At what share of Ge replaced by Si does the effective electron mass of Ge3N4 (P31c) come to 0.34 mₑ, within 0.02 mₑ? Calculations with PBE in VASP answer this. The crystal structures were relaxed beforehand with LDA. Results are available solely for 0, 25, 66.7, 75 and 100 %.

The first run, at 100 %, gives 0.70 mₑ. With the first run at the end of the range already too high, the remaining candidates lie on one side. Of these, 75 % comes next and gives 0.53 mₑ. A straight line through the last two runs reaches the target at about 47.1 %, and the nearest available setting, 66.7 %, gives 0.48 mₑ. By a straight line through the two latest runs, the target lies at about 43.5 %, so 25 % is next, giving 0.33 mₑ. The result matches the target of 0.34 mₑ within the tolerance, so the search ends after four runs.